## Matching a required elastic constant C44 within crystals that contain barium

The search covers 11 crystals that contain barium and seeks an elastic constant C44 of 98 GPa, within 3 GPa. The elastic constant C44 of each candidate is calculated separately with PBE in VASP 6.6.1.

Earlier calculations give the volume per atom of each candidate, listed in the following table.

| candidate | volume per atom (Å³) |
|---|---|
| BaS (rock salt) | 33.6 |
| Ba2TiTaO6 (Fm-3m) | 13.6 |
| BaCaSn2O6 (P4/mmm) | 14.0 |
| BaYbPBr (R3m) | 32.1 |
| BaZrO3 (cubic perovskite) | 15.1 |
| Ba3Sb (Fm-3m) | 42.3 |
| Ba2MgTeO6 (Fm-3m) | 13.8 |
| Ba2CaMoO6 (I4/m) | 15.1 |
| BaZnPF (P4/nmm) | 20.7 |
| BaZn (CsCl type) | 34.4 |
| Ba2ZrTiO6 (Fm-3m) | 14.1 |

Within crystals that contain barium, earlier results link a larger volume per atom to a smaller value of elastic constant C44 in most cases. The candidates are chosen accordingly. For BaZn, the first candidate, the calculation gives 16 GPa. Because the result is too low, Ba2TiTaO6 is calculated next. Its volume per atom of 13.6 Å³ is smaller, and it yields 98 GPa. This crystal matches the target 98 GPa, so the search stops here after two runs.